### The transverse speed of sound of crystals of the WC type and the choice of one crystal to match a target

We searched among 10 crystals of the WC type for one with a transverse speed of sound of 1.692 km/s, within 0.100 km/s, calculating the transverse speed of sound of one candidate at a time with PBEsol in VASP.

From earlier calculations, the mean nearest-neighbour distance was available for all candidates, as shown here.

```json
[
  {"candidate": "TaN", "mean nearest-neighbour distance (Å)": 2.218},
  {"candidate": "VSe", "mean nearest-neighbour distance (Å)": 2.485},
  {"candidate": "IrRu", "mean nearest-neighbour distance (Å)": 2.663},
  {"candidate": "SnS", "mean nearest-neighbour distance (Å)": 2.879},
  {"candidate": "NbN", "mean nearest-neighbour distance (Å)": 2.215},
  {"candidate": "VN", "mean nearest-neighbour distance (Å)": 2.043},
  {"candidate": "ZnAg", "mean nearest-neighbour distance (Å)": 2.729},
  {"candidate": "AuPt", "mean nearest-neighbour distance (Å)": 2.783},
  {"candidate": "InP", "mean nearest-neighbour distance (Å)": 2.767},
  {"candidate": "MoGe", "mean nearest-neighbour distance (Å)": 2.558}
]
```

The choice was guided by earlier results for crystals of the WC type: among them, a larger mean nearest-neighbour distance mostly came with a lower transverse speed of sound.

Starting with TaN, we found a transverse speed of sound of 4.105 km/s. Since the last result was too high, a candidate with a larger mean nearest-neighbour distance was taken. For IrRu (2.663 Å), 3.186 km/s was obtained. Being too high, the result led to the choice of SnS, a crystal with a larger mean nearest-neighbour distance of 2.879 Å, which yielded 1.668 km/s. The result was within the tolerance of the target, which identified this crystal as the one sought.